# The strain along [0001] under uniaxial stress required for a given volume per atom of InN (wurtzite)

The volume per atom of InN (wurtzite) depends on the strain along [0001] under uniaxial stress. The setting at which it reaches 15.58 Å³, within 0.01 Å³, is located here by calculations with PBEsol in GPAW. The available settings are restricted to 0, +0.8, +1.6 and +2.4 %, and no intermediate values can be computed.

The initial run is made at +1.6 %. It gives 15.52 Å³.

The next run uses +2.4 % and gives 15.58 Å³. This setting was chosen because the value so far was too low, and stretching a crystal usually gives it more volume.

This result agrees with the target of 15.58 Å³ within the tolerance, and the search ends after two runs.